Finding the number of layers at which GaInSeS (R3m) reaches a target minimum direct gap

The aim of this search is to find the number of layers at which the minimum direct gap of GaInSeS (R3m) reaches 1.3 eV, within 0.1 eV. Each setting is checked by a calculation with PBE+D3(BJ) in VASP. Runs are possible only at the following settings: 1, 2, 3 and 4 layers.

The initial run is made at 3 layers and returns 0.8 eV.

Because the result is too low and one run cannot tell which way to go, 4 layers is tried as a second setting, giving 0.5 eV.

The value moved away from the target, so the next run is made on the other side, at 2 layers, giving 1.3 eV.

Since the result falls inside the tolerance, the search is complete after three runs.